The aim is to establish the biaxial strain in the (100) plane for which the mean nearest-neighbour distance of VPtSe4 (C2/m) lies within 0.001 Å of 2.525 Å. To this end, runs at several settings were made with PBE+D3(BJ) in VASP. It should be understood that results can be obtained solely at -1.2, 0, +1.2 and +2.4 %.

The search begins at 0 %, where the value obtained is 2.508 Å. The next run uses +2.4 % and gives 2.525 Å. This setting was chosen because the value so far was too low, and stretching a crystal usually moves its atoms apart. The deviation from the target is within the tolerance, and the search ends here.